Our target is a volume per atom of 22.33 Å³ for Ga2SeS (P-6m2), within 0.08 Å³, and the setting to vary is the pressure. Each run is a PBE+D3(BJ) calculation in VASP. Only certain settings are open to the calculations here, namely 0, 1, 2 and 3 GPa.

Starting at 0 GPa, we obtain 22.97 Å³. Because pressure lowers the volume per atom, a value that is too high points towards 2 GPa. Running that setting yields 21.80 Å³. Drawing a straight line through the two most recent results puts the target near 1.1 GPa. We run at 1 GPa, the closest setting on offer, and get 22.32 Å³. That lies within the tolerance, and no further runs are needed.

Below, the runs are listed one by one, in the same order as they were performed.

| pressure (GPa) | volume per atom (Å³) |
|---|---|
| 0 | 22.97 |
| 2 | 21.80 |
| 1 | 22.32 |